**Elastic constant C11 among crystals with the Heusler structure that contain tungsten**

Among 8 crystals with the Heusler structure that contain tungsten, one is sought whose elastic constant C11 equals 323.88 GPa to within 7.00 GPa. Candidates are calculated in turn with PBEsol, using the unnamed code.

Previous calculations have established the formation energy of all candidates. The values are collected in the table that follows.

```json
[
  {"candidate": "TaW2Mo", "formation energy (eV/atom)": -0.079},
  {"candidate": "TaNbW2", "formation energy (eV/atom)": -0.071},
  {"candidate": "Ti2TaW", "formation energy (eV/atom)": 0.094},
  {"candidate": "RuWGe2", "formation energy (eV/atom)": 0.127},
  {"candidate": "AgRu2W", "formation energy (eV/atom)": 0.361},
  {"candidate": "PtWGe2", "formation energy (eV/atom)": 0.099},
  {"candidate": "V2FeW", "formation energy (eV/atom)": -0.106},
  {"candidate": "IrWGe2", "formation energy (eV/atom)": 0.109}
]
```

The choice follows a trend seen in earlier results for crystals with the Heusler structure that contain tungsten, in which a higher formation energy mostly goes with a lower elastic constant C11.

The search begins with Ti2TaW. Its elastic constant C11 is calculated to be 219.28 GPa.

This is too low, so a crystal with a lower formation energy is taken next: V2FeW, whose formation energy is -0.106 eV/atom. It gives 470.66 GPa.

The value lies above the target. The search therefore turns to TaNbW2, whose formation energy of -0.071 eV/atom is higher, and obtains 404.47 GPa.

The search is concluded with a negative result. According to the results so far and the rule applied, the formation energy of the sought crystal ought to lie in the interval from -0.071 eV/atom to 0.094 eV/atom. Every untried candidate lies outside it. The closest value recorded is 404.47 GPa, for TaNbW2.